In2Ge2O7 (Fd-3m): which share of Ge replaced by Si gives a lattice parameter a of 9.49 Å, to within 0.02 Å? Calculations with SevenNet-0+D3(BJ) in SevenNet 0.13.0 should answer this. The available settings are 0, 25, 50, 75 and 100 %. No runs are possible between or beyond them.

The first calculation, at 50 %, comes out at 9.67 Å. The value is too high, but a single run gives no direction. Tried 100 % next and got 9.49 Å. That meets the target of 9.49 Å within tolerance. No further runs needed.